PBE calculations in VASP 6.6.1, one candidate at a time, seek a mean nearest-neighbour distance of 2.59 Å (within 0.05 Å) among 12 crystals that contain silver.

The candidates, with their known mean atomic mass:

```
candidate     structure  mean atomic mass (u)
CuAgO2             C2/m                 50.85
Cs2InAgI6         Fm-3m                124.99
In2Ag2Bi           P3m1                130.87
NaAgPdH4       P4_2/mmc                 34.47
In2Ag8AuSb         Amm2                117.61
In2AgAu5O4           Pm                115.53
AgSn2Bi2Sb        P-6m2                147.50
AgCl        zinc blende                 71.66
AgHgO            P4/mmm                108.15
InAgSb2            C2/m                116.55
NiAgRu2            P4mm                 92.18
AgAsSe2          P4/mmm                 85.18
```

Earlier results for crystals that contain silver show that a higher mean atomic mass mostly goes with a larger mean nearest-neighbour distance. This guides the choice among the candidates. CuAgO2 comes first and gives 1.94 Å. The result is too low, so NiAgRu2 follows, with a higher mean atomic mass of 92.18 u. It yields 2.62 Å. The result is within the tolerance, and this crystal is the one sought.